We want the strain along [100] under uniaxial stress at which the volume per atom of FeAs2 (Pnnm) comes to 14.7 Å³, give or take 0.1 Å³. Calculations with PET-MAD-S 1.6 in UPET should tell us. The choice is restricted to the settings we can actually run, which are -3, -1.5, 0, +1.5 and +3 %.

The first run, at 0 %, gives 15.0 Å³. So far the result is too high. We know that stretching a crystal usually gives it more volume, so that points to −3 % as the next setting. It gives 14.7 Å³. Close enough to the target of 14.7 Å³, so we are done after two runs.